Our question: which of 10 crystals of space group Cm that contain germanium has a shear modulus of 128.09 GPa, within 4.00 GPa? We calculate the shear modulus for one candidate at a time, with PET-OMAD-S in UPET. The table below lists the volume per atom for each candidate. These values come from earlier calculations.

| candidate | volume per atom (Å³) |
|---|---|
| Pd5Pt3Si4Ge4 | 15.3 |
| Si2Ge3Pb | 24.2 |
| Ge2Pb2C | 23.1 |
| Nb2MoSi4Ge2 | 14.6 |
| SiGe4SnC6 | 12.3 |
| Si3Ge11 | 22.1 |
| Si9GeC2 | 16.4 |
| TaWSi2Ge2 | 14.6 |
| Si4GeSnPbC5 | 13.8 |
| Si3Ge3Pb2 | 25.4 |

Here a rule from crystals of space group Cm that contain germanium helps. As the volume per atom goes up, the shear modulus mostly goes down in these crystals. We choose accordingly.

1. First up: Ge2Pb2C. We get a shear modulus of 10.23 GPa.
2. To bring the value up, the next candidate has a smaller volume per atom: SiGe4SnC6 (12.3 Å³). The result is 128.61 GPa.

That is our crystal. In total we made two runs.